# Finding the pressure that gives Ag2I3 (R-3c) a chosen lattice parameter c

This section looks for the pressure at which Ag2I3 (R-3c) has a lattice parameter c of 20.1990 Å. A deviation of 0.0500 Å is allowed. The calculations use GFN1-xTB in tblite 0.8.0. The set of possible settings is 0, 1.5, 3 and 4.5 GPa, and no others can be run.

The first run, at 4.5 GPa, gives 19.1176 Å. So far the result is too low. Since pressure usually shortens the lattice parameters, the next setting should be 3 GPa. The run with 3 GPa gives 19.5705 Å.

The last two runs define a straight line. This line reaches the target at roughly 0.9 GPa. The run at the nearest setting, 1.5 GPa, gives 19.9378 Å. A straight line through the last two runs reaches the target at about 0.4 GPa. The nearest available setting is 0 GPa. It gives 20.2139 Å. This result is within the tolerance of the target. The search ends here.